# Screening films with (10-10) faces for a target surface energy

Among 13 films with (10-10) faces, one with a surface energy of 1.3 J/m² ± 0.1 J/m² is sought. Each candidate is calculated in turn, using PET-OMat-S in UPET.

The table below lists the mean nearest-neighbour distance of every candidate, taken from earlier calculations.

| candidate | crystal structure | film | mean nearest-neighbour distance (Å) |
|---|---|---|---|
| TaW2N3(10-10) | P-62m | 12.9 Å | 2.1592 |
| ZrTi2N3(10-10) | P-3m1 | 5.3 Å | 1.9649 |
| Ni2RuSi6(10-10) | P-3m1 | 6.7 Å | 2.3245 |
| Sr4Se3S(10-10) | R-3m | 6.3 Å | 2.9290 |
| Ni2Cu7(10-10) | P-31m | 15.0 Å | 2.4825 |
| Al5W(10-10) | P6_322 | 12.6 Å | 2.7067 |
| ZnNiSn2(10-10) | P-3m1 | 11.0 Å | 2.5616 |
| Sc2InN3(10-10) | P-3m1 | 5.6 Å | 2.0583 |
| ZnNiTe2(10-10) | P-3m1 | 3.7 Å | 2.6299 |
| ZrTiN2(10-10) | R-3m | 5.3 Å | 2.0058 |
| NiPd(10-10) | R-3m | 3.8 Å | 2.4814 |
| Mn3Ir(10-10) | P6_3/mmc | 8.8 Å | 2.4270 |
| Al3Ga3Sb3As2P(10-10) | P31m | 12.5 Å | 2.4924 |

Among films with (10-10) faces, a larger mean nearest-neighbour distance mostly goes with a lower surface energy, according to earlier results. The search uses this.

Starting with ZnNiSn2(10-10), the calculation gives 0.7 J/m².

The value is too low. Ni2RuSi6(10-10), with a smaller mean nearest-neighbour distance of 2.3245 Å, comes next and gives 1.3 J/m².

With a target of 1.3 J/m², this crystal meets the criterion, and no further crystals are needed.